Calculations with PBE in VASP 6.6.1 seek the strain along [110] under uniaxial stress at which the volume per atom of TiSnPb2O6 (Fm-3m) equals 13.23 Å³, within 0.01 Å³. The possible settings are -2, -1, 0, +1 and +2 %. Values between them were not calculated.

The first run is made at 0 %. The result is 13.26 Å³. The result so far was too high. Since stretching a crystal usually gives it more volume, the next run used -2 %. It gave 13.19 Å³. The last two runs define a straight line. It meets the target at about -0.9 %. The next run is at -1 %, the nearest setting. The result is 13.23 Å³. This is close enough to the target. The search took three runs in all.